### Biaxial strain in the (0001) plane required for a target volume per atom in ZnS (P3m1)

The question was at which biaxial strain in the (0001) plane the volume per atom of ZnS (P3m1) reached 18.46 Å³, within 0.04 Å³. It was answered with PET-OMAD-S+D3(BJ) calculations in UPET 0.3.1. Runs were available for -3, -2, -1 and 0 %, and only for these.

A first run was made at -2 %. It gave 18.19 Å³.

The value so far was too low. Because stretching a crystal usually gives it more volume, the next run used -1 %, which gave 18.43 Å³.

Since this met the target within the tolerance, the search was complete after two runs.